The aim is a density of 8.83 g/cm³ for ZnCu (CsCl type), within 0.02 g/cm³, and the biaxial strain in the (111) plane needed for it is determined by calculation (WC, GPAW). Only the settings -1.5, -0.75, 0, +0.75 and +1.5 % are available for the runs.

A first run was made at 0 %, giving 8.64 g/cm³. With the value so far being too low, the search is moved towards −0.75 %, because stretching a crystal usually lowers its density. This run gives 8.73 g/cm³. The linear estimate based on the last two runs is about −1.58 %. Since −1.5 % is the nearest available setting, it was chosen, giving 8.82 g/cm³. This agrees with the target of 8.83 g/cm³ within the tolerance. The search is therefore completed, after three runs.